This memo tracks a search through 10 crystals that contain indium for an elastic constant C44 of 96 GPa, within 2 GPa. Each candidate is run separately with PET-OMAD-S in UPET 0.3.1. The volume per atom for each candidate is already known from earlier calculations:

```
candidate,structure,volume per atom (Å³)
Cs2NaInF6,Fm-3m,17.51
MgInAgSn,F-43m,21.92
Sc6AlInN8,P-42m,13.82
GaInSb2,I-42d,31.42
RbInTe2,I4/mcm,35.22
LiIn2Pt,Heusler,17.27
InSbTe2,R-3m,30.54
Li2Ga2InAs,P3m1,19.13
GaInN2,P-4m2,13.35
InF3,R-3c,15.31
```

The choice is guided by earlier results for crystals that contain indium, where a larger volume per atom usually came with a lower elastic constant C44.

First up is RbInTe2, with an elastic constant C44 of 9 GPa. Below target, so on to GaInN2, where the volume per atom is smaller (13.35 Å³). It gives 95 GPa. The search is done, since this crystal is the match. Total: two runs.